**Screening films that contain arsenic for a wanted electron affinity**

For a set of 14 films that contain arsenic, the task is to find one with an electron affinity of 4.160 eV, within 0.040 eV. Candidates are calculated one by one with LDA in CP2K. Before these calculations, the structures were relaxed with a different method, PBEsol. Earlier calculations give the following values of band gap for the candidates.

```json
[
  {"candidate": "Al2Ga2InAs5(11-20)", "crystal structure": "R3m", "film": "8.1 Å", "band gap (eV)": 1.022},
  {"candidate": "GaInSbAs(11-20)", "crystal structure": "P3m1", "film": "6.4 Å", "band gap (eV)": 0.358},
  {"candidate": "AlGaInAs3(010)", "crystal structure": "Imm2", "film": "8.2 Å", "band gap (eV)": 0.967},
  {"candidate": "AlAs(10-10)", "crystal structure": "wurtzite", "film": "10.4 Å", "band gap (eV)": 1.544},
  {"candidate": "Ga5As2P3(11-20)", "crystal structure": "R3m", "film": "7.8 Å", "band gap (eV)": 1.012},
  {"candidate": "Ga3In2As5(11-20)", "crystal structure": "R3m", "film": "8.2 Å", "band gap (eV)": 0.996},
  {"candidate": "Al4InAs2P3(100)", "crystal structure": "Imm2", "film": "4.0 Å", "band gap (eV)": 1.776},
  {"candidate": "Ga4SbAsP2(010)", "crystal structure": "Cm", "film": "10.0 Å", "band gap (eV)": 0.664},
  {"candidate": "AlGa3As2P2(11-20)", "crystal structure": "R3m", "film": "5.9 Å", "band gap (eV)": 0.245},
  {"candidate": "GaInAsN(11-20)", "crystal structure": "P3m1", "film": "7.5 Å", "band gap (eV)": 0.527},
  {"candidate": "Al2In2AsN3(010)", "crystal structure": "Cm", "film": "8.8 Å", "band gap (eV)": 0.552},
  {"candidate": "AlInAsP(11-20)", "crystal structure": "R3m", "film": "10.2 Å", "band gap (eV)": 0.875},
  {"candidate": "AlIn2As3(100)", "crystal structure": "Imm2", "film": "6.3 Å", "band gap (eV)": 0.368},
  {"candidate": "AlGaAsN(11-20)", "crystal structure": "P3m1", "film": "3.5 Å", "band gap (eV)": 2.127}
]
```

The choice was guided by earlier results for films that contain arsenic, among which those with a larger band gap mostly have a smaller electron affinity.

1. Starting with GaInAsN(11-20), the calculated electron affinity is 4.703 eV.
2. Because this is too high, we move to a larger band gap and calculate Al2Ga2InAs5(11-20), whose band gap is 1.022 eV. This gives 4.148 eV.

This is within the tolerance, and the search ended after two runs with this crystal.